### Matching a wanted elastic constant C11 within crystals with the Heusler structure

Search over 8 crystals with the Heusler structure for an elastic constant C11 of 74 GPa, within 7 GPa. One PET-OMat-S calculation per candidate, run in UPET.

Earlier calculations give the mean nearest-neighbour distance of each candidate:

```
candidate  mean nearest-neighbour distance (Å)
ZnNi2Ge                                   2.52
In2NiSn                                   3.06
Ni2AuSn                                   2.68
Ti2RuMo                                   2.70
LiGa2Ir                                   2.64
Ti2CuMo                                   2.70
LaMgAg2                                   3.14
Li2InPb                                   3.01
```

Earlier results for crystals with the Heusler structure show that those with a larger mean nearest-neighbour distance mostly have a lower elastic constant C11. This guides the choice of the next candidate.

1. First candidate: Ti2RuMo, elastic constant C11 304 GPa.
2. Above target. Next is LaMgAg2, with a larger mean nearest-neighbour distance of 3.14 Å: 72 GPa.

This crystal is the one that was looked for, and the search ends.